For 8 crystals that contain gallium, the maximum zone-centre phonon frequency without LO shift is calculated successively with r2SCAN in the unnamed plane-wave code until one is found with a value of 322.3 cm⁻¹, within 6.0 cm⁻¹.

The mean nearest-neighbour distances of the candidates are known from previous calculations and are given below.

```
candidate,structure,mean nearest-neighbour distance (Å)
Ga4SbAsP2,I-42m,2.4314
Ga2In3P5,Imm2,2.4242
Al2GaInSb4,P3m1,2.6901
GaCuTeSe,P4/mmm,2.7171
GaAlSb2,R3m,2.6620
GaInSbN,R3m,2.1852
AlGa5As2P4,P3m1,2.3508
AlGaW2S8,Cm,2.3209
```

Earlier results for crystals that contain gallium show that those with a larger mean nearest-neighbour distance mostly have a lower maximum zone-centre phonon frequency without LO shift, and this tendency guides the choice of candidates. For AlGa5As2P4, the first candidate, the maximum zone-centre phonon frequency without LO shift is found to be 462.4 cm⁻¹. Since the value exceeds the target, the search turns to a crystal with a larger mean nearest-neighbour distance, namely GaAlSb2 (2.6620 Å). The result is 319.7 cm⁻¹. Accordingly, this is the crystal sought, and no further candidates need to be examined.